## Matching a required Fermi velocity among crystals that contain gold

Task: find which of 13 crystals that contain gold has a Fermi velocity of 4.4 ×10⁵ m/s, within 0.3 ×10⁵ m/s. Fermi velocity is calculated one candidate at a time with r2SCAN+SOC in the unnamed code. Earlier calculations provide the following mean nearest-neighbour distances for the candidates.

| candidate | mean nearest-neighbour distance (Å) |
|---|---|
| La2CuAu (P4/mmm) | 3.196 |
| InAuTe2 (R-3m) | 2.956 |
| LiZnAuSn (F-43m) | 2.824 |
| AuPb (NiAs type) | 2.892 |
| AuSi (NiAs type) | 2.622 |
| LiScAuSn (F-43m) | 2.880 |
| CuAuSn2 (P-3m1) | 2.680 |
| CuAu (P4/mmm) | 2.691 |
| Au3Pt (I4/mmm) | 2.848 |
| AuSn (NiAs type) | 2.827 |
| AgAu (Pmmn) | 2.866 |
| Au3Pd (I4/mmm) | 2.853 |
| ThAu2 (P6/mmm) | 2.907 |

The choice is guided by earlier results for crystals that contain gold: where the mean nearest-neighbour distance is larger, the Fermi velocity is mostly lower. Starting with Au3Pt, the calculated Fermi velocity is 8.4 ×10⁵ m/s. The result is above target. Next is InAuTe2, with a larger mean nearest-neighbour distance of 2.956 Å, giving 7.1 ×10⁵ m/s. Estimating linearly, the target corresponds to a mean nearest-neighbour distance of about 3.180 Å. La2CuAu, at 3.196 Å, is run next and gives 4.6 ×10⁵ m/s. This is close enough to 4.4 ×10⁵ m/s. The crystal sought has been found after three runs.